This search looks for the share of S replaced by Se that brings the Debye temperature of Cd2HgS3 (P3m1) to 227.64 K, to within 3.00 K, using Stillinger-Weber in LAMMPS 22 Jul 2025. Runs are available at 0, 16.7, 66.7, 83.3 and 100 % and at no other settings.

The first run, at 66.7 %, gives 236.27 K.

This result is above the target, and one run alone cannot show which way the setting should move, so the next run is made at 83.3 %, giving 227.68 K.

This is within the tolerance of the target value, so no further runs are needed.